The question is at which pressure the lattice parameter c of CoRuSi4 (R-3m) reaches 20.20 Å, within 0.01 Å. Calculations with PET-OMat-S in UPET 0.3.1 answer it. Runs are available only at the following settings: 0, 2.5, 5 and 7.5 GPa.

A first calculation at 0 GPa yields 20.29 Å. It is known that pressure usually shortens the lattice parameters. The value reached so far is too high. The next run therefore uses 2.5 GPa. Its result is 20.21 Å. The tolerance is met. The search is complete after two runs.